The target is a minimum optical phonon frequency of 31 cm⁻¹, within 4 cm⁻¹, among 13 crystals that contain aluminium. The minimum optical phonon frequency is obtained for one candidate at a time from PBEsol calculations in VASP 6.6.1. The following table gives the mean atomic mass of every candidate, which is known in advance.

| candidate | mean atomic mass (u) |
|---|---|
| TaAlMoC (P-6m2) | 78.97 |
| Al3Ga2As5 (I-4m2) | 59.50 |
| TaAlIr2 (P4/mmm) | 148.09 |
| NbAlNi2 (Heusler) | 59.32 |
| Al2NiCu (P-6m2) | 44.05 |
| Al5CuWMo (P4/mmm) | 59.78 |
| Al2GaN3 (P3m1) | 27.62 |
| Al2Mo3 (P4/mbm) | 68.36 |
| AlBiSb2 (P-4m2) | 119.87 |
| AlGa4InP6 (R3) | 50.54 |
| NbAlO4 (C2/c) | 30.65 |
| LiAl2Cu (P-3m1) | 31.11 |
| MnAl2Ni3 (P4/mmm) | 47.50 |

Earlier results for crystals that contain aluminium show that those with a higher mean atomic mass mostly have a lower minimum optical phonon frequency. This guides the choice of candidates.

The first crystal calculated is Al3Ga2As5, with the result 60 cm⁻¹. With the value too high, TaAlMoC is chosen next for its higher mean atomic mass of 78.97 u. Its result is 69 cm⁻¹. The result for TaAlMoC does not follow the rule of thumb, as it moved away from the target. The mean atomic mass is therefore not all that matters, and the search is continued. With the value too high, AlBiSb2 is chosen next for its higher mean atomic mass of 119.87 u. Its result is 33 cm⁻¹. This crystal is therefore the one sought, and the search ends.